## Finding a crystal with the right mean nearest-neighbour distance among crystals of space group Imm2

Which of these 12 crystals of space group Imm2 has a mean nearest-neighbour distance of 1.845 Å? We accept anything within 0.020 Å and check candidates one by one with SevenNet-l3i5+D3(BJ) calculations in SevenNet.

For every candidate we already know the mean atomic mass, listed below.

| candidate | mean atomic mass (u) |
|---|---|
| AlGaInN3 | 42.26 |
| AlIn2N3 | 49.77 |
| MgSc2HfO6 | 38.87 |
| B5SbAs2P2 | 38.76 |
| Sc2CO5 | 22.74 |
| Al5SbAs2P2 | 46.85 |
| SrCaZr2O6 | 40.61 |
| Al2GaSb3 | 81.49 |
| MgZn2O3 | 33.84 |
| BaSrTi2O6 | 41.67 |
| TaNbN2 | 75.47 |
| ZnSiO3 | 28.29 |

To choose the next candidate, we lean on earlier results for crystals of space group Imm2, which show that those with a higher mean atomic mass mostly have a larger mean nearest-neighbour distance.

Our first choice is Sc2CO5, and we get 1.645 Å. As the result falls short of the target, MgZn2O3, with a higher mean atomic mass of 33.84 u, is calculated next and gives 1.978 Å. The linear estimate from the last two results is a mean atomic mass of about 29.41 u. We take ZnSiO3 (28.29 u), the closest one left, and get 1.833 Å. This is the one, so we stop the search here.